# Share of N replaced by P as a control on the effective hole mass of AlB2N3 (I-4m2)

Which share of N replaced by P gives AlB2N3 (I-4m2) an effective hole mass of 0.66 mₑ, within 0.02 mₑ, is the question here, and calculations with r2SCAN in VASP settle it. Only the settings 0, 16.7, 83.3 and 100 % enter the calculations, so the answer must come from among them.

The first run, at 0 %, gives 0.76 mₑ. With the first run at the edge of the range and its value too high, every remaining candidate lies on one side. The search turns to 83.3 % and obtains 0.40 mₑ. The linear estimate from the last two runs points to about 23 %. We run the nearest available setting, 16.7 %, and obtain 0.67 mₑ. This meets the target of 0.66 mₑ within the tolerance, so no further runs are needed.